Calculations in GPAW with PBEsol are used here. They should find the biaxial strain in the (11-20) plane at which Ba2ZrTiS6 (P-3m1) reaches a density of 4.38 g/cm³, within 0.01 g/cm³. Each run must use one of the listed settings. These are -3.6, -2.4, -1.2 and 0 %.

Run one is at -2.4 %. It yields 4.46 g/cm³.

We know that stretching a crystal usually lowers its density. The current value is too high. This points to -1.2 % as the next setting. The result is 4.38 g/cm³.

It meets the tolerance. In total the search took two runs.